Target: a maximum zone-centre phonon frequency without LO shift of 224.17 cm⁻¹, within 10.00 cm⁻¹, among 10 crystals of three elements. Each candidate is calculated in turn with PET-MAD-S 1.6 in UPET. Each candidate's mean nearest-neighbour distance, as obtained in earlier calculations, is given in the table.

```
candidate,mean nearest-neighbour distance (Å)
CdHgS2 (R3m),2.55
Sc3AlN4 (Pm-3m),2.20
BaAg4N2 (I4_1/amd),2.28
Ge3SeS2 (P-3m1),2.74
LiHfGe (I4/mmm),2.70
Ag3AsSe4 (I-42m),2.48
AgAsF4 (Cmmm),2.10
ZrWTe4 (Pc),2.78
HgCdTe2 (P-4m2),2.84
ScZn3B (Pm-3m),2.26
```

In crystals of three elements, earlier results link a larger mean nearest-neighbour distance mostly to a lower maximum zone-centre phonon frequency without LO shift. This trend guides which candidate comes next. The maximum zone-centre phonon frequency without LO shift of LiHfGe, the first candidate, comes out as 428.41 cm⁻¹. Since the value exceeds the target, HgCdTe2 follows, with a larger mean nearest-neighbour distance (2.84 Å) and a result of 142.28 cm⁻¹. By a straight line through the two latest results, the target lies near a mean nearest-neighbour distance of 2.80 Å. ZrWTe4, at 2.78 Å, is nearest and gives 217.34 cm⁻¹. This crystal satisfies the target within tolerance and is the one sought.